Biaxial strain in the (10-10) plane and the Fermi velocity of IrRu (WC type)

Calculations with PBEsol in VASP are used to determine the biaxial strain in the (10-10) plane at which IrRu (WC type) has a Fermi velocity of 5.53 ×10⁵ m/s, within 0.01 ×10⁵ m/s. Because the runs were restricted to -1, -0.5, 0, +0.5 and +1 %, intermediate settings are not considered here.

Starting at 0 %, the calculation returns 5.60 ×10⁵ m/s. A second run at +1 % serves to find the direction, as the first value is too high. This run yields 5.45 ×10⁵ m/s. Drawing a straight line through the two most recent results puts the target near +0.47 %. The closest setting that can be used, +0.5 %, yields 5.53 ×10⁵ m/s. With this value inside the tolerance, no further runs are needed.